We look for the biaxial strain in the (001) plane at which the density of AlCo (CsCl type) equals 6.38 g/cm³, allowing a tolerance of 0.01 g/cm³. The answer comes from calculations with PET-OMAD-S in UPET. The data set covers the settings -1.5, -1, -0.5 and 0 % and no others.

The search starts at 0 %, and the value there is 6.35 g/cm³.

The value so far is too low. Since stretching a crystal usually lowers its density, the next setting to try is −0.5 %, which gives 6.38 g/cm³. That result is close enough to the target of 6.38 g/cm³, and no further runs are needed.